## The Young's modulus across crystals of space group P4/mbm and the search for a chosen value

Among 10 crystals of space group P4/mbm, the search is for a crystal with a Young's modulus of 272.90 GPa, within 2.00 GPa, and the candidates are taken one by one and calculated with PBEsol using Quantum ESPRESSO 7.5.

For each of the candidates, the formation energy is known from previous calculations, as summarised in the table that follows.

| candidate | formation energy (eV/atom) |
|---|---|
| SrZrO3 | -3.384 |
| LiNbO3 | -2.549 |
| LiTaO3 | -2.687 |
| ScB2C2 | -0.429 |
| BaSe3 | -1.040 |
| Zr2WSi2 | -0.809 |
| YB2C2 | -0.503 |
| LaB2C2 | -0.474 |
| Zr2NbSi2 | -0.930 |
| Zr2TaSi2 | -0.907 |

For crystals of space group P4/mbm, earlier results indicate that a higher formation energy mostly comes with a higher Young's modulus. This relation is used to direct the search. The first crystal calculated is LiNbO3, which gives 245.08 GPa. This falls short of the target, and the search therefore turns to a crystal with a higher formation energy, namely Zr2NbSi2 (-0.930 eV/atom). Its result is 272.36 GPa. It follows that this is the crystal being looked for, found after two runs.